The target is an in-plane stress of −1.009 GPa for V2WMoTe8 (P3m1), with a tolerance of 0.100 GPa. We vary the biaxial strain in the (0001) plane and compute each setting with rev-vdW-DF2 in VASP. Runs are possible only at -1, -0.5, +0.5 and +1 %, and the search therefore stays within this set.

The first run, at −0.5 %, gives −0.663 GPa. So far the value is too high. We know that more stretching needs more tensile stress. The next run therefore uses −1 % and returns −1.342 GPa. Between the adjacent settings −1 % and −0.5 % the result passes the target of −1.009 GPa, but neither value is close enough. The best available is −1 %, which gives −1.342 GPa. A linear estimate puts the target at about −0.75 %.